Selecting among crystals of two elements by minimum direct gap

Which of 8 crystals of two elements has a minimum direct gap of 1.586 eV, within 0.080 eV? The minimum direct gap is determined for one candidate at a time with PySCF using B3LYP. Structural relaxation preceded the calculations and was performed with r2SCAN+D3(BJ). Each candidate's mean atomic mass, known from the outset, is collected in the table that follows.

| candidate | mean atomic mass (u) |
|---|---|
| HgS (P3_221) | 116 |
| ZrSe2 (CdI2 type) | 83 |
| HfSe2 (CdI2 type) | 112 |
| HfS2 (CdI2 type) | 81 |
| HfS2 (P2_1/m) | 81 |
| HCl (Cmc2_1) | 18 |
| Sb2Te3 (R-3m) | 125 |
| Bi2Te3 (R-3m) | 160 |

Since earlier results for crystals of two elements show that those with a higher mean atomic mass mostly have a smaller minimum direct gap, the mean atomic mass of each candidate offered a guide to where its minimum direct gap would lie. The first candidate is Sb2Te3, whose minimum direct gap comes out as 0.740 eV. Too low a result leads next to HfSe2, whose mean atomic mass of 112 u is lower, and the calculation gives 2.747 eV. On a linear estimate from the two latest results, the target corresponds to a mean atomic mass of roughly 120 u, so HgS (116 u), the closest of those left, is calculated next and yields 2.720 eV. Taken together, the results obtained so far and the rule that guided the search place the desired crystal at a mean atomic mass between 116 u and 125 u, yet none of the untried candidates falls within that window. The closest value came from Sb2Te3, at 0.740 eV.